At which biaxial strain in the (111) plane does AlN (rock salt) reach an in-plane stress of -11.52 GPa, within 2.00 GPa? We determine this by PBEsol calculations with Quantum ESPRESSO 7.5. No settings other than -2, -1, +1 and +2 % can be used for a run.

At -2 %, the first calculation gives -15.75 GPa.

Known from physics: more stretching needs more tensile stress. With the current value too low, the search moves to -1 % and obtains -7.54 GPa. The search ends without a match. The settings -2 % and -1 % are neighbours, and the target of -11.52 GPa lies between their results, but neither result is within the tolerance. The closer of the two is -1 %, with -7.54 GPa. A straight line between the two results reaches the target at about -1.5 %.